### Searching among crystals of space group C2/m that contain oxygen for a crystal with a chosen volume per atom

Target for this search: a volume per atom of 8.35 Å³, within 0.30 Å³, among 10 crystals of space group C2/m that contain oxygen. Candidates are calculated in turn with LAK in VASP. For all candidates the mean atomic mass is known in advance, as the table shows.

```
candidate,mean atomic mass (u)
TiSi3O8,22
WPb2O5,85
HfTiSn2O8,49
Sc2Sn2O7,40
Hf2SiGeO8,49
Sc2Ge2O7,32
Pb2TeO5,78
MoPb2O5,74
Sc2Si2O7,23
Ti2SiGeO8,27
```

Earlier results for crystals of space group C2/m that contain oxygen show that those with a higher mean atomic mass mostly have a larger volume per atom. This guides the choice among the candidates. A first calculation on Pb2TeO5 yields 18.01 Å³. Since the result is too high, TiSi3O8 is chosen next for its lower mean atomic mass of 22 u, and it gives 8.52 Å³. That matches 8.35 Å³ closely enough, so the search stops after two runs.